**Searching among films with (100) faces that contain oxygen for a target electron affinity**

Which of the 11 films with (100) faces that contain oxygen reaches an electron affinity of 1.991 eV, within 0.100 eV? The candidates are calculated in turn with PBE, using SIESTA 5.4.2. Before the present calculations, all structures were relaxed with PBEsol.

For each candidate, the band gap has already been calculated. These values are collected in the following table.

```
candidate       crystal structure                     film  band gap (eV)
KLaHf2O6(100)               I-42m                    8.5 Å          3.622
ZrHfO4(100)                  P2_1                   10.1 Å          3.385
BaSrHf2O6(100)              I-42m                    8.7 Å          3.668
MgZn4O5(100)                  I-4                   10.8 Å          1.247
WO3(100)                   P4/ncc                    5.3 Å          2.511
ScGa2InO6(100)                  –  13 Å, Sc at the surface          2.375
SrHfO3(100)                I4/mcm                    5.7 Å          3.975
HfO2(100)                  rutile                    7.2 Å          3.832
LaClO(100)                 P4/nmm                    4.1 Å          4.732
TiWO5(100)                 Pmn2_1                    9.4 Å          0.922
Mg4ZnO5(100)                 C2/m                   17.2 Å          0.213
```

The choice is guided by earlier results for films with (100) faces that contain oxygen, which show that those with a larger band gap mostly have a smaller electron affinity.

The first candidate is BaSrHf2O6(100), and its electron affinity comes out as 1.854 eV.

The value is below the target, which points to a smaller band gap. Accordingly, ZrHfO4(100) (band gap 3.385 eV) is calculated and gives 3.533 eV.

According to a straight line through the last two points, the target lies at a band gap of about 3.645 eV. The remaining candidate closest to this is KLaHf2O6(100) (3.622 eV), giving 1.985 eV.

KLaHf2O6(100) meets the target with 1.985 eV.